For Mg4CdTeS4 (R3m) I look for the biaxial strain in the (0001) plane that brings the strain normal to the plane to −1.61 % within 0.20 %. The runs are PBE calculations done in VASP 6.6.1. The available settings are limited to -2, -1, +1 and +2 %. No other settings can be run.

I start at +1 % and obtain −0.79 %.

Because a crystal that is stretched in a plane usually gets thinner across it, a value that is too high tells me which side to search. I choose +2 % and obtain −1.58 %. The result falls inside the tolerance, and I stop the search at this point.